Task: find which of 9 crystals of space group P-6m2 has a minimum direct gap of 0.75 eV within 0.04 eV, calculating the minimum direct gap with PBEsol in FLEUR MaX-R8.1 for one candidate at a time. Structures: relaxed with rev-vdW-DF2 before these calculations.

The mean atomic mass, already known, is listed for each candidate:

```json
[
  {"candidate": "SiC", "mean atomic mass (u)": 20.05},
  {"candidate": "GeC", "mean atomic mass (u)": 42.32},
  {"candidate": "MoTeSe", "mean atomic mass (u)": 100.84},
  {"candidate": "GeSiC2", "mean atomic mass (u)": 31.18},
  {"candidate": "WMoTe2Se2", "mean atomic mass (u)": 115.49},
  {"candidate": "In2PI", "mean atomic mass (u)": 96.88},
  {"candidate": "WMoTe4", "mean atomic mass (u)": 131.70},
  {"candidate": "BP", "mean atomic mass (u)": 20.89},
  {"candidate": "BN", "mean atomic mass (u)": 12.41}
]
```

For crystals of space group P-6m2, earlier results link a higher mean atomic mass mostly to a smaller minimum direct gap. The next candidate is picked accordingly.

For MoTeSe, tried first, the minimum direct gap comes out at 0.56 eV. Below the target, so a lower mean atomic mass is needed: In2PI, at 96.88 u, gives 0.79 eV. This is the crystal sought. The search took two runs.